### Selection among crystals that contain palladium by net spin moment per atom

This section describes a search among 12 crystals that contain palladium for one whose net spin moment per atom equals 1.665 μB, within 0.050 μB. Each candidate is calculated individually with WC in FLEUR MaX-R8.1. The geometries were taken from an earlier relaxation carried out with PBE.

The following table gives the density of states near the Fermi level of each candidate, taken from previous calculations.

```
candidate     structure  DOS within 0.2 eV of the Fermi level (states/eV per atom)
Ni2PdPt          I4/mmm                                                       1.53
MnFeNiPd           Pmmm                                                       1.04
Fe2Ni2PdPt3        Pmm2                                                       0.88
Ni3Pd             P-6m2                                                       2.12
CoNi2Pd          I4/mmm                                                       1.33
Co4PdPt            R-3m                                                       1.14
FePd          CsCl type                                                       1.47
FeNiPdPt           Pmmm                                                       0.86
CoPdPt             P3m1                                                       1.11
Fe3Pd        Cu3Au type                                                       1.16
Ni7Pd             Fm-3m                                                       1.68
Fe2PdPt            Pmmm                                                       0.68
```

Earlier results for crystals that contain palladium show that those with a higher density of states near the Fermi level mostly have a smaller net spin moment per atom. This relation is used to guide the choice of candidates.

The search begins with Ni3Pd. Its net spin moment per atom is calculated to be 0.591 μB. As the result is too low, a candidate with a lower density of states near the Fermi level is taken next. For CoNi2Pd (1.33 states/eV per atom), the calculation gives 0.866 μB. Since the result falls short of the target, the next candidate should have a lower density of states near the Fermi level. Fe2PdPt, at 0.68 states/eV per atom, is selected and yields 1.659 μB. This crystal is therefore the one sought, and the search ends after three runs.